Which of 13 crystals of space group P2/m has a mean nearest-neighbour distance of 1.9034 Å, within 0.0300 Å? Candidates were calculated one at a time with PBEsol in VASP.

For all candidates the mean atomic mass was known in advance:

```
candidate,mean atomic mass (u)
Mg4TeSeS2,46
Ni5Pd3,77
LuYO3,62
NiAgAu2Sn4,129
Zr2HfSiO8,43
Hf3Ti5N8,55
BaNiPdAs2,90
Fe4Ni5Pt,71
Co3AuSn4,106
TiCrAgS4,48
Zr2SiGeO8,34
MgBe5B4O12,14
MgCuHBr2,50
```

Previous results for crystals of space group P2/m indicated that the mean nearest-neighbour distance mostly rose with the mean atomic mass, those with a higher mean atomic mass having a larger mean nearest-neighbour distance. The search followed this.

First, Ni5Pd3 was calculated: 2.5172 Å.

Since the value exceeded the target, Zr2SiGeO8, with its lower mean atomic mass of 34 u, was taken next, giving 1.8957 Å.

The crystal sought had been found, after two runs.